**Screening crystals that contain ruthenium for a crystal with a given volume per atom**

Target: a volume per atom of 13.04 Å³, with a tolerance of 0.20 Å³. Candidates: 15 crystals that contain ruthenium. Each is calculated in turn with r2SCAN+rVV10 in the unnamed code. The mean atomic mass of each candidate is already known and listed below:

```json
[
  {"candidate": "Ba2LaRuO6", "structure": "P-1", "mean atomic mass (u)": 61},
  {"candidate": "Ni3RuSi8", "structure": "C2/m", "mean atomic mass (u)": 42},
  {"candidate": "HfTaNbRu3", "structure": "P4mm", "mean atomic mass (u)": 126},
  {"candidate": "V2RuWO10", "structure": "Pmn2_1", "mean atomic mass (u)": 39},
  {"candidate": "PtRu3Si3Ge", "structure": "Pm", "mean atomic mass (u)": 82},
  {"candidate": "Ru6MoSi6", "structure": "P6/mmm", "mean atomic mass (u)": 67},
  {"candidate": "Ni2PdRuSi2Ge2", "structure": "Pm", "mean atomic mass (u)": 66},
  {"candidate": "Cr3RuCN3", "structure": "P3m1", "mean atomic mass (u)": 39},
  {"candidate": "V7Ru", "structure": "I4/mmm", "mean atomic mass (u)": 57},
  {"candidate": "Co2Ru3Si10", "structure": "I4/mmm", "mean atomic mass (u)": 47},
  {"candidate": "Co2PdRuSi8", "structure": "Pmmm", "mean atomic mass (u)": 46},
  {"candidate": "FeRu5Sn6", "structure": "C2/m", "mean atomic mass (u)": 106},
  {"candidate": "Co3RuSi8", "structure": "C2/m", "mean atomic mass (u)": 42},
  {"candidate": "Al2CoRu", "structure": "Heusler", "mean atomic mass (u)": 53},
  {"candidate": "PdRuO2", "structure": "R-3m", "mean atomic mass (u)": 60}
]
```

Earlier results for crystals that contain ruthenium point to a trend. A higher mean atomic mass mostly comes with a larger volume per atom, so we pick candidates accordingly.

1. The calculation for PtRu3Si3Ge, our first candidate, gives a volume per atom of 13.96 Å³.
2. The last value is too high. A lower mean atomic mass points to Ru6MoSi6, at 67 u, which gives 13.95 Å³.
3. The value is above the target. A lower mean atomic mass is therefore sought, and V7Ru (57 u) is calculated next, giving 13.06 Å³.

The value is within the tolerance, so the search ends with this crystal after three runs.